**How the thickness of a film with (100) faces controls the minimum direct gap of SiGeN2O (P2_1)**

In this exercise we ask at which thickness of a film with (100) faces the minimum direct gap of SiGeN2O (P2_1) reaches 2.99 eV, within 0.01 eV. We answer the question with revPBE calculations in SIESTA. Before these calculations, all structures were relaxed with a different method, PBE. The set of possible settings is fixed: runs can be made at 4.8, 9.7, 14.5 and 19.3 Å, but not at any other value.

A first run at 4.8 Å gives a value of 2.84 eV. Run one took an extreme setting and fell short. Settings on one side are all that is left. Trying 14.5 Å gives 3.09 eV.

Since the results at 4.8 Å and 14.5 Å bracket the target, the next run is at 9.7 Å, in between, and gives 3.00 eV. This result is within the tolerance, which completes the search.